The question is at which pressure the change in volume per atom of SiCO4 (Cmmm) reaches −4.841 %, within 0.300 %. Calculations with r2SCAN+rVV10 in the unnamed plane-wave code provide the answer. Calculations are available only at 5, 10, 15 and 20 GPa, so the search is confined to these settings.

The value obtained at 10 GPa, the starting point, is −7.828 %.

To learn how the value responds, a second run at 15 GPa follows the first, too low, result. It gives −10.004 %.

A straight line through the last two results reaches the target at about 3.1 GPa. The nearest available setting is 5 GPa, which gives −4.754 %.

This is close enough to the target of −4.841 %, and the search ended after three runs.